## A search over the share of S replaced by Se for a chosen Debye temperature of ZnHgSnS4 (I-4)

At which share of S replaced by Se does the Debye temperature of ZnHgSnS4 (I-4) reach 189.39 K, within 1.00 K? We answer this with a series of PET-OMAD-S calculations in UPET. Because the runs could be performed only at 25, 50, 75 and 100 %, the search for the wanted value is restricted to these settings.

A first calculation at 25 % gives 203.57 K. With the first run at a limit of the range and its value too high, the search could move in one direction only. It turned next to 75 %, and the result was 189.53 K. This lies within the tolerance, so the search ends here.